For Sb2S3 (Pnma), the biaxial strain in the (100) plane is to be found at which the density equals 4.53 g/cm³ within 0.01 g/cm³. Runs are made with r2SCAN+D3(BJ) in VASP. No settings other than -1.5, -0.75, 0, +0.75 and +1.5 % are available for runs.

The search is begun at 0 %, where 4.61 g/cm³ is found.

So far the value is too high. It is known that stretching a crystal usually lowers its density, and the search is therefore moved to +1.5 %, where 4.53 g/cm³ results. With this result inside the tolerance, the search is complete after two runs.